Which biaxial strain in the (10-10) plane gives Mg2SiSnO6 (R3) the wanted mean nearest-neighbour distance

This search sought the biaxial strain in the (10-10) plane giving Mg2SiSnO6 (R3) a mean nearest-neighbour distance of 1.897 Å, within 0.001 Å. All runs used PBE with VASP 6.6.1. Runs were possible only at 0, +0.75, +1.5 and +2.25 %.

The search started at +1.5 %, which gave 1.903 Å.
The value so far was too high. Since stretching a crystal usually moves its atoms apart, the next run used 0 %, which gave 1.898 Å.
That met the target of 1.897 Å within the tolerance, which closed the search.